Sought is a crystal among 9 films that contain nitrogen whose ionisation energy lies within 0.100 eV of 5.251 eV. Calculations use PBE in VASP 6.6.1, one candidate after another. For each candidate, earlier calculations provide the mean nearest-neighbour distance:

| candidate | crystal structure | film | mean nearest-neighbour distance (Å) |
|---|---|---|---|
| GaAlN2(11-20) | – | 8 Å, Ga at the surface | 1.8715 |
| Ba3BiN(10-10) | P6_3/mmc | 20.2 Å | 2.9203 |
| Ca2NCl(11-20) | P-3m1 | 3.6 Å | 2.3281 |
| Al3PN2(100) | Imm2 | 10.0 Å | 1.9469 |
| YSc2AlIn2N6(110) | – | 10 Å, Al at the surface | 2.1159 |
| Ga2InN3(010) | Imm2 | 10.0 Å | 1.9628 |
| In3P2N(110) | – | 13 Å, N at the surface | 2.3804 |
| Al8SbAs4P2N(11-20) | – | 8 Å, N at the surface | 2.3035 |
| Ga2PN(11-20) | R3m | 5.3 Å | 2.0305 |

Since earlier results for films that contain nitrogen mostly pair a larger mean nearest-neighbour distance with a lower ionisation energy, this trend directs the search.

Starting with In3P2N(110), the result is 4.756 eV. That is too low, so a crystal with a smaller mean nearest-neighbour distance comes next: Al8SbAs4P2N(11-20), with a mean nearest-neighbour distance of 2.3035 Å. It gives 5.175 eV. That matches the target of 5.251 eV, and the search stops after two runs.